### Share of Te replaced by Se needed to reach a target mean nearest-neighbour distance for GeBiSbTe4 (single layer)

At which share of Te replaced by Se does the mean nearest-neighbour distance of GeBiSbTe4 (single layer) reach 2.8932 Å, within 0.0090 Å? Calculations with PBE in VASP answer this. At settings other than 0, 25, 50, 75 and 100 %, no runs can be done.

At 25 %, the first run gives 2.9848 Å. That is too high, and one run does not show which way to go, so a second run follows at 0 %. It gives 3.0307 Å. Following a straight line through the last two runs leads to about 75 %. At 75 %, nearest to that, the result is 2.8721 Å. Between 25 % and 75 % the target is crossed. A run at 50 %, in between, gives 2.9167 Å. Between 50 % and 75 % lies the target, 2.8932 Å, but neither of these neighbouring settings comes within the tolerance. 75 % gives the closest result, 2.8721 Å. Interpolating linearly between the two results gives an estimate of about 63 %.

The table gives every run in order of execution.

| share replaced (%) | mean nearest-neighbour distance (Å) |
|---|---|
| 25 | 2.9848 |
| 0 | 3.0307 |
| 75 | 2.8721 |
| 50 | 2.9167 |